# Finding the thickness of a film with (100) faces that gives Zr3Ga2 (P4/mbm) a chosen work function

At what thickness of a film with (100) faces does the work function of Zr3Ga2 (P4/mbm) reach 3.729 eV, within 0.005 eV? Calculations with r2SCAN in GPAW answer this. The geometry was not relaxed here. That step used PBEsol beforehand. For this search, the available settings are 3.6, 7.3, 10.9 and 14.5 Å. Values in between cannot be calculated.

The first run, at 10.9 Å, gives 3.739 eV. Too high, then. With one run, the direction is not yet clear. We try 3.6 Å next and get 3.862 eV. The change went the wrong way. So the next run is at 14.5 Å. The result is 3.726 eV. This is within the tolerance. The search ends.